# Choice of biaxial strain in the (100) plane for a required density in TiCoMo (Ima2)

This memo tracks a search on TiCoMo (Ima2). The biaxial strain in the (100) plane is varied until the density is 7.82 g/cm³ within 0.01 g/cm³. All runs use PET-OMat-S in UPET 0.3.1. Runs are possible at -1.2, 0, +1.2 and +2.4 % only.

First run, at +2.4 %: 7.72 g/cm³. It is known that stretching a crystal usually lowers its density. The value is too low, so +1.2 % is the next setting. It gives 7.82 g/cm³. The target was 7.82 g/cm³. This result is within the tolerance, so the search stops.